### Crystals that contain gallium: screening by minimum direct gap

Target: a minimum direct gap of 2.2 eV (within 0.1 eV) among 14 crystals that contain gallium. Candidates are calculated one at a time with mTASK using VASP. Before these calculations, all structures had been relaxed with r2SCAN. Candidates listed with their known mean atomic mass:

| candidate | mean atomic mass (u) |
|---|---|
| Sc2GaIn2N5 (R3m) | 45.9 |
| VGa3O7 (R3m) | 33.8 |
| GaIn3P4 (Pmm2) | 67.3 |
| GaSb (P4_2/mnm) | 95.7 |
| GaInO3 (R32) | 46.5 |
| GaSb (wurtzite) | 95.7 |
| GaSb (R-3m) | 95.7 |
| GaIn3Sb4 (Pmm2) | 112.7 |
| GaIn3As4 (Pmm2) | 89.2 |
| Ga3SbAsP (P3m1) | 72.8 |
| GaSb (zinc blende) | 95.7 |
| Ga6SbAs4P (P3m1) | 72.6 |
| AlGa2As2P (P3m1) | 57.9 |
| Zn2GaAgSe4 (I-42m) | 78.0 |

Among crystals that contain gallium, a higher mean atomic mass has mostly gone with a smaller minimum direct gap in earlier results. The choice of the next candidate relies on this, within crystals that contain gallium only.

The first candidate is Sc2GaIn2N5, with a minimum direct gap of 2.8 eV.

The result exceeds the target. Next is AlGa2As2P, whose mean atomic mass is higher at 57.9 u, and it gives 2.2 eV.

The search stops here, since this crystal meets the target. Total: two runs.